# Finding a crystal with a set density among crystals that contain vanadium

Of 11 crystals that contain vanadium, we looked for one with a density of 10.27 g/cm³ to within 0.20 g/cm³, calculating the density with PBEsol in VASP for one candidate at a time.

Each candidate's mean atomic mass, known beforehand, is listed here.

```
candidate   structure  mean atomic mass (u)
V2NiS4           C2/m                    41
BaEuV2O6       P4/mmm                    49
Ta2VWP4          P3m1                    90
VC          rock salt                    31
NbV2WSe8         Imm2                    84
VW3Si4Ge4        Imm2                    84
VWN2           P4/mmm                    66
TiV3Co4Si4         Pm                    46
Ba2VSbO6       P4/mmm                    54
HfTi2VSe8        P2/m                    80
V4AlN3       P6_3/mmc                    34
```

We relied on a trend seen earlier for crystals that contain vanadium, where those with a higher mean atomic mass mostly also had a higher density. For the first candidate, VC, the density came out as 5.98 g/cm³. This was too low, so the next candidate had a higher mean atomic mass: HfTi2VSe8, at 80 u. It gave 6.32 g/cm³. The result was below the target, so Ta2VWP4 came next, at a higher mean atomic mass of 90 u. It gave 10.27 g/cm³. With this result the crystal was identified, and the search was complete.